At what biaxial strain in the (110) plane does InP (zinc blende) arrive at a volume per atom of 27.28 Å³, give or take 0.07 Å³? The search below answers this with PBE calculations in Quantum ESPRESSO 7.5. Because runs can only be performed at -1.2, 0, +1.2 and +2.4 %, the question comes down to choosing among these settings.

The search begins at 0 %, where the result is 26.39 Å³. It is known that stretching a crystal usually gives it more volume. Since the value found so far is too low, the search shifts accordingly to +1.2 %, where the result is 26.83 Å³. A straight line through the last two runs reaches the target at about +2.4 %. The nearest available setting is +2.4 %, which gives 27.28 Å³. The result sits close enough to the target to count as a hit, and the search finishes after three runs.

The following table brings all of the runs together, keeping the order in which they were done.

<table>
<tr><th>strain (%)</th><th>volume per atom (Å³)</th></tr>
<tr><td>0</td><td>26.39</td></tr>
<tr><td>1.2</td><td>26.83</td></tr>
<tr><td>2.4</td><td>27.28</td></tr>
</table>